We search 11 crystals of three elements for a Debye temperature of 1036.8 K, within 10.0 K. Each candidate needs its own calculation. These use LDA in SIESTA.

Each candidate comes with a known mean atomic mass. Here are the values.

| candidate | mean atomic mass (u) |
|---|---|
| CdCoO2 (P-4m2) | 51 |
| ScAlN2 (P4/mmm) | 25 |
| AgInTe2 (I-42d) | 119 |
| GeSnPb2 (P-4m2) | 151 |
| Mg2SeS (Cm) | 40 |
| CsCdCl3 (cubic perovskite) | 70 |
| GaAuTe2 (I-42d) | 130 |
| GeSnO4 (Cmmm) | 43 |
| In3As2P (I-4m2) | 88 |
| TiAlCu2 (Heusler) | 50 |
| MgZnSe2 (Pmc2_1) | 62 |

Earlier data on crystals of three elements help here. In these, the Debye temperature is mostly lower where the mean atomic mass is higher. This tells us which candidate to try. The first candidate is GaAuTe2. Its Debye temperature comes out as 173.3 K. We are below the target. Next is ScAlN2, with a lower mean atomic mass of 25 u. Its result is 1033.7 K. This crystal meets the tolerance. The search ends after two runs.